The question considered is which pressure brings the density of LaScNiO4 (I4mm) to 6.12 g/cm³, with a tolerance of 0.01 g/cm³. It is answered by MACE-MPA-0 calculations in MACE. Results exist for the settings 0, 2, 4 and 6 GPa only. Intermediate settings were not computed.

The first run, at 0 GPa, gives 5.92 g/cm³. As pressure raises the density, and the value obtained so far was too low, the search continued with 2 GPa. The result was 5.99 g/cm³. From the last two points, a linear estimate puts the target at roughly 5.7 GPa. The nearest setting is 6 GPa, where the result is 6.13 g/cm³. This is within the tolerance, and the search ends here.

A complete list of the runs described above follows, arranged in the order of execution.

| pressure (GPa) | density (g/cm³) |
|---|---|
| 0 | 5.92 |
| 2 | 5.99 |
| 6 | 6.13 |